This search varies the strain along [11-20] under uniaxial stress for Sc5Al2N7 (R-3m). The target density is 4.09 g/cm³, within 0.01 g/cm³. Each run is a calculation with PBE in Quantum ESPRESSO 7.5. Calculations can be done at 0, +1.5, +3 and +4.5 % and at no other setting.

First run at 0 %. Result: 4.21 g/cm³. The value is too high. We know that stretching a crystal usually lowers its density. So we move to +3 %. The result is 4.13 g/cm³. A straight line through the last two runs reaches the target at about +4.5 %. The nearest available setting is +4.5 %. It gives 4.09 g/cm³. This is within the tolerance. The search ends.

The table lists all runs in the order in which they were made.

```
strain (%)  density (g/cm³)
0                      4.21
3                      4.13
4.5                    4.09
```